### Crystals of space group P3m1 that contain carbon screened for a target Young's modulus

Using UPET with PET-OMAD-S, the Young's modulus was computed candidate by candidate to find which of 13 crystals of space group P3m1 that contain carbon comes to 115.2 GPa within 10.0 GPa.

Listed below is the volume per atom for each candidate, as known from earlier calculations.

```
candidate    volume per atom (Å³)
Zr2Ta2CN                     14.7
ZrHf2CN2                     11.8
AlWPC                        15.3
TaNb5CN5                     10.6
Nb6WP5C2                     14.1
ZrSi3Ge3C                    19.6
ZrTa2MoC2                    13.9
TaNbWC3                      10.7
V3Al2WC2                     12.1
TiTa2MoC2                    13.0
MoSi4C5                      10.8
MoGeC2                       12.3
Nb2Si4Ge3C3                  16.4
```

In earlier results for crystals of space group P3m1 that contain carbon, a larger volume per atom usually came with a lower Young's modulus. Candidates were selected with this in mind. The search opens with ZrHf2CN2, whose Young's modulus comes out at 381.3 GPa. As the value is above the target, ZrSi3Ge3C is chosen next for its larger volume per atom of 19.6 Å³, and it gives 103.8 GPa. Since the value is below the target, the next choice is Nb2Si4Ge3C3, whose volume per atom is smaller at 16.4 Å³. The result is 102.1 GPa. The result for Nb2Si4Ge3C3 moved away from the target, contrary to the rule of thumb, so the volume per atom is evidently not all that counts. Since the value falls short, a candidate with a smaller volume per atom comes next. That is AlWPC (15.3 Å³), which gives 120.2 GPa. This crystal is therefore the one sought, and the search ends here.